**Mean nearest-neighbour distance of MgCdSeS (P3m1) as a function of biaxial strain in the (0001) plane**

The aim here is to find the biaxial strain in the (0001) plane at which MgCdSeS (P3m1) has a mean nearest-neighbour distance of 2.5332 Å, within 0.0008 Å. The mean nearest-neighbour distance was calculated with PBE in SIESTA. Only the settings -0.75, 0, +0.75 and +1.5 % are accessible in these calculations.

The search begins at 0 %, with a result of 2.5376 Å. Our value is too high. We know that stretching a crystal usually moves its atoms apart, so the next setting to try is -0.75 %, and it yields 2.5327 Å. That result lies within the tolerance, so the search stops after two runs. An interpolation between the runs places the exact target of 2.5332 Å at about -0.673 %.